Biaxial strain in the (111) plane required for a given minimum direct gap of RbF (rock salt)

The target is a minimum direct gap of 5.912 eV ± 0.005 eV for RbF (rock salt). The biaxial strain in the (111) plane is varied, and each setting is evaluated with PBEsol+D3(BJ) in SIESTA. Runs can be carried out at 0, +0.8, +1.6 and +2.4 % and at no other settings.

The first run, at +1.6 %, gave 5.879 eV. A value below the target was obtained, and one run alone gives no direction, so +2.4 % was tried next, with the result 5.848 eV.

A linear estimate from the last two results places the target near +0.75 %. The closest available setting is +0.8 %, which gave 5.915 eV. With this result inside the tolerance, the search was concluded after three runs.